Zn5TeSe3S (Imm2): finding the biaxial strain in the (001) plane that gives a chosen volume per atom

Using PET-OMAD-S in UPET, I searched for the biaxial strain in the (001) plane that brings the volume per atom of Zn5TeSe3S (Imm2) to 22.79 Å³, within 0.04 Å³. The available settings are -1.5, 0, +1.5 and +3 %. No runs are possible between or beyond these values.

At +3 %, the first run gave 23.28 Å³. The value so far is too high. Since stretching a crystal usually gives it more volume, I moved to 0 %, which gave 22.77 Å³. Since this lies within the tolerance, no further runs were needed. The search took two runs in total. Between the runs, an interpolation puts the exact value of 22.79 Å³ at about +0.12 %.